For SiC (wurtzite), the biaxial strain in the (0001) plane was sought at which the volume per atom equals 10.734 Å³, within 0.020 Å³. The answer was obtained from PBE+D3(BJ) calculations in SIESTA. The answer has to be looked for among -0.8, 0, +0.8 and +1.6 %, since runs are possible at these settings only.

The search was started at 0 %, where 10.436 Å³ was obtained.

So far the value is too low. The next setting, +1.6 %, was picked on the side indicated by the fact that stretching a crystal usually gives it more volume, and it gave 10.742 Å³.

The tolerance is met by this value, so the search was concluded.